### The density of Sn2Pb3Se3S2 (R3m) as a function of the biaxial strain in the (001) plane

For Sn2Pb3Se3S2 (R3m), we look for the biaxial strain in the (001) plane that brings the density to 7.255 g/cm³, allowing a tolerance of 0.020 g/cm³. Each run is a PBEsol calculation in VASP 6.6.1. The settings open to us are limited to -3, -1.5, 0, +1.5 and +3 %, so only these can be considered.

A first run at 0 % gives a value of 7.292 g/cm³.

We know that stretching a crystal usually lowers its density. With the current value too high, this points to +1.5 % as the next setting, and the run there gives 7.194 g/cm³. Since the neighbouring settings 0 % and +1.5 % give results on either side of the target of 7.255 g/cm³, and both fall outside the tolerance, the search cannot succeed with the settings available. The nearer result belongs to 0 %, at 7.292 g/cm³. Linear interpolation between the two suggests a setting of about +0.6 %.